**Searching crystals that contain sodium for a wanted volume per atom**

Using PBEsol in VASP, the volume per atom was calculated for one candidate at a time, to find which of 13 crystals that contain sodium reaches 33.68 Å³, within 0.80 Å³. Below are the candidates with their mean atomic mass, a property known in advance.

```
candidate,structure,mean atomic mass (u)
NaB,rock salt,16.9
NaH,P6_3/mmc,12.0
NaLa3,Cu3Au type,109.9
Na3Ga,Fm-3m,34.7
NaI,CsCl type,74.9
NaI,Cm,74.9
NaZnCl3,cubic perovskite,38.9
NaScSe2,C2/m,56.5
NaScTe2,P4/nmm,80.8
NaCrO2,R-3m,26.7
NaH,I4/mmm,12.0
NaLi2,cubic Laves,12.3
BaNaIrH6,F-43m,39.8
```

Earlier results for crystals that contain sodium show that those with a higher mean atomic mass mostly have a larger volume per atom. This guides the choice of the next candidate.

A first calculation for NaI (CsCl type) yields a volume per atom of 31.80 Å³.

The result lies below the target. We therefore moved to a higher mean atomic mass and tried NaScTe2 (80.8 u), which gives 27.98 Å³.

Contrary to the rule of thumb, NaScTe2 took the value further from the target. The mean atomic mass is evidently not the only factor, so the search carries on. Since the value is too low, the next candidate should have a higher mean atomic mass. That is NaLa3, at 109.9 u, and it yields 33.93 Å³.

The search is finished: this is the crystal that was sought, found after three runs.